**Biaxial strain in the (0001) plane needed to reach a target band gap in SnC (wurtzite)**

For SnC (wurtzite), the question is which biaxial strain in the (0001) plane gives a band gap of 0.76 eV, within 0.01 eV. Calculations with PBE, run in VASP 6.6.1, are used to answer it. The data set covers the settings -0.75, 0, +0.75 and +1.5 % and no others.

At 0 %, the starting point, the result is 0.80 eV. This is too high, and with only one run it is not yet clear which way to go. A second run is therefore made at -0.75 %, giving 0.83 eV. Drawing a straight line through the last two points gives about +1.00 % for the target. The nearest setting we can use is +0.75 %. It gives 0.76 eV. This meets the target within the tolerance, and the search stops after three runs.